For BeNi (CsCl type), which share of Be replaced by Al brings the volume per atom to 10.95 Å³, within 0.20 Å³? We calculate it with SevenNet-0, using SevenNet 0.13.0. Any run has to use one of 0, 33.3, 66.7 and 100 %. Settings in between are not available.

The first run, at 0 %, gives 8.84 Å³. The first run used a setting at the end of the range. Its result was too low. Only settings on one side remain. The next run uses 66.7 %. It gives 11.08 Å³. The result matches 10.95 Å³ within the tolerance, which ends the search after two runs.